Using HSE06 in the unnamed code, the volume per atom is calculated for candidates from 16 crystals that contain tin in turn until one lies within 0.7 Å³ of 29.0 Å³. Known values of mean atomic mass for all candidates are listed here.

| candidate | structure | mean atomic mass (u) |
|---|---|---|
| RhSn2 | fluorite | 113 |
| Zn2Sn2SbP3 | C2 | 73 |
| Ba2TiSnO6 | Fm-3m | 54 |
| Si6GeSn5N16 | P1 | 38 |
| Li6SiSn2F18 | P3 | 24 |
| Ge3Sn3N8 | Imm2 | 49 |
| ZrSn3O8 | I-42m | 48 |
| Zr4Ti3SnO16 | Pmm2 | 37 |
| Si3Ge2SnN8 | Cc | 33 |
| SrSnO3 | Pnma | 51 |
| SiSn3 | I-42d | 96 |
| Sn3Pb | I-42d | 141 |
| ZrSnO4 | I4_1/a | 46 |
| SiGe2Sn3N8 | Cm | 46 |
| PdSn2 | fluorite | 115 |
| Zn2Sn2Sb3P | C2 | 96 |

Among crystals that contain tin, a higher mean atomic mass has mostly gone with a larger volume per atom in earlier results. The choice of candidates follows this trend.

The first candidate is SrSnO3, with a volume per atom of 13.2 Å³.

To bring the value up, Sn3Pb is calculated next, with a higher mean atomic mass of 141 u. It yields 28.6 Å³.

The result matches the target of 29.0 Å³ within the tolerance, so this crystal is the one sought.